We want to know the share of Nb replaced by Ta for which the mean nearest-neighbour distance of NbAsP (Cm) comes to 2.536 Å within 0.001 Å. Calculations with PBE, carried out in CP2K, will tell us. Keep in mind that runs are available only at 0, 25, 50, 75 and 100 %, so the answer has to be one of these values.

As a starting point we take 0 %, and the result is 2.548 Å. Since the first run already sat at an end of the range and came out too high, the search can only move the other way. 50 % gives 2.542 Å.

A linear estimate from the last two runs puts the target at roughly 100 %. The nearest setting available is 100 %, which gives 2.536 Å. The result is within the accepted tolerance, so we can stop.